## Tuning the mean nearest-neighbour distance of In2AsN (R3m) through the biaxial strain in the (0001) plane

I wanted to find the biaxial strain in the (0001) plane at which In2AsN (R3m) has a mean nearest-neighbour distance of 2.355 Å (tolerance 0.001 Å), so I ran VASP with PBE at several settings. Any run I do has to be at one of -0.8, 0, +0.8 and +1.6 %, as no other settings are possible.

I began with 0 %, which gave 2.348 Å. The last result was too low, and since stretching a crystal usually moves its atoms apart, +0.8 % was the sensible next setting. That run gave 2.352 Å. A linear estimate from the two latest runs gives about +1.40 %. The nearest available setting is +1.6 %, and there the result was 2.355 Å. This is close enough to 2.355 Å, and the search ended with that run.